**A screen of crystals that contain zinc by formation energy**

Which of 13 crystals that contain zinc has a formation energy of -2.235 eV/atom, within 0.100 eV/atom? The formation energy is calculated with RPBE in SIESTA, one candidate at a time.

Earlier calculations give the volume per atom for every candidate, as listed below.

```
candidate,volume per atom (Å³)
MgZnCdO3 (Cm),14.28
Lu2ScZn9 (P-3m1),18.24
Mg3ZnO4 (C2/c),10.17
ZnNiPCl (I-4m2),17.50
Mg3ZnO4 (Cmmm),10.17
Mg2ZnCdO4 (P4mm),11.37
ZnHgTeSe (R3m),31.86
Sc4ZnCdO8 (F-43m),13.16
ZnN2 (I4/mmm),21.19
Mg3ZnCd2O6 (Cm),14.29
Mg3ZnO4 (P4/mmm),10.16
Zn4GaAuOs2 (R-3m),15.10
ZnBe3Te3S (R3m),22.89
```

For crystals that contain zinc, previous results suggest a simple guide: where the volume per atom is larger, the formation energy is mostly higher as well. The candidates are picked with this in mind.

1. The first candidate is ZnNiPCl, with a formation energy of -0.209 eV/atom.
2. That is too high, so the next candidate has a smaller volume per atom: Mg3ZnO4 (P4/mmm), with 10.16 Å³. It gives -2.394 eV/atom.
3. Because this is too low, we try Mg2ZnCdO4, which has a larger volume per atom (11.37 Å³), and obtain -1.826 eV/atom.
4. Since the result lies above the target, we turn to a crystal with a smaller volume per atom. This is Mg3ZnO4 (C2/c), at 10.17 Å³, and it gives -2.302 eV/atom.

With this result the search is complete, and this is the crystal that was looked for.